The question is which of 10 crystals that contain carbon reaches a volume per atom of 11.7 Å³, within 0.5 Å³. We answer it by calculating one candidate after the other with PBE in the unnamed plane-wave code.

For every candidate the mean atomic mass is known beforehand, and we list it below.

```
candidate  structure  mean atomic mass (u)
HfC5           P-62m                    40
Ti2RuC3       I4/mmm                    39
P2C         P4_2/mmc                    25
Sn3C           Im-3m                    92
MgZrC         P4/mmm                    43
AlC        CsCl type                    19
Hf5C3           Cmmm                   116
Si5GeC6         P3m1                    24
ReSbC3        P6/mmm                    69
WC3             Pmm2                    55
```

To choose the next candidate, we use a trend seen in earlier results for crystals that contain carbon: where the mean atomic mass is higher, the volume per atom is mostly larger as well.

The search opens with Hf5C3. Its volume per atom is 19.5 Å³.

Too high, then, and so the next candidate should have a lower mean atomic mass. We take ReSbC3 (69 u) and find 18.2 Å³.

The result is above the target. We therefore try P2C, with a lower mean atomic mass of 25 u, and obtain 17.9 Å³.

The value lies above the target. Moving to a lower mean atomic mass, we calculate AlC, whose mean atomic mass is 19 u, and get 9.8 Å³.

By a straight-line estimate, we want a mean atomic mass of about 20 u. The remaining candidate closest to this is Si5GeC6, at 24 u, and it gives 10.8 Å³.

The search stops here without finding the crystal. The rule we followed, together with what we have computed, points to a mean atomic mass between 24 u and 25 u, but no candidate left to try has a value there. Of the crystals examined, Si5GeC6 came nearest, with 10.8 Å³.